## Finding a crystal with a target maximum zone-centre phonon frequency without LO shift among crystals of space group Cm

We screen 11 crystals of space group Cm for a maximum zone-centre phonon frequency without LO shift of 232.2 cm⁻¹, allowing 20.0 cm⁻¹, with sequential MACE-MPA-0 calculations in MACE. The table below gives the bulk modulus of every candidate from earlier calculations.

```json
[
  {"candidate": "Al2Ga3InN6", "bulk modulus (GPa)": 162.75},
  {"candidate": "NiPd2Sn4", "bulk modulus (GPa)": 88.85},
  {"candidate": "HfSn3Se2S6", "bulk modulus (GPa)": 33.48},
  {"candidate": "Al2GaIn3N6", "bulk modulus (GPa)": 134.70},
  {"candidate": "Ca2ZnCdO4", "bulk modulus (GPa)": 83.58},
  {"candidate": "Ge3TeSeS", "bulk modulus (GPa)": 30.39},
  {"candidate": "FeNiB", "bulk modulus (GPa)": 226.81},
  {"candidate": "Ba2Sr2Si5Sn3", "bulk modulus (GPa)": 44.77},
  {"candidate": "MgZn2CdSe4", "bulk modulus (GPa)": 47.71},
  {"candidate": "Cu2GeSe3", "bulk modulus (GPa)": 52.31},
  {"candidate": "Zr2HfTi3N6", "bulk modulus (GPa)": 254.09}
]
```

In earlier results for crystals of space group Cm, crystals with a higher bulk modulus mostly show a higher maximum zone-centre phonon frequency without LO shift. The search relies on this trend.

1. Ba2Sr2Si5Sn3 comes first, with a calculated maximum zone-centre phonon frequency without LO shift of 302.6 cm⁻¹.
2. The result lies above the target, which points to Ge3TeSeS with its lower bulk modulus of 30.39 GPa. It yields 233.6 cm⁻¹.

The crystal thus meets the target of 232.2 cm⁻¹, and no further candidate is needed.